Here the pressure is varied until the lattice parameter b of TiSi2 (Fddd) comes to 8.18 Å, allowing 0.01 Å either way. Each run is a PBEsol calculation in VASP. Runs can be set up at 0, 1.5, 3 and 6 GPa, but not at any setting other than these.

I started at 1.5 GPa, which gives 8.15 Å.

Here it helps to recall that pressure usually shortens the lattice parameters. The value is currently too low, so the next run uses 0 GPa and gives 8.18 Å. This result is close enough to 8.18 Å, and the search ends after two runs.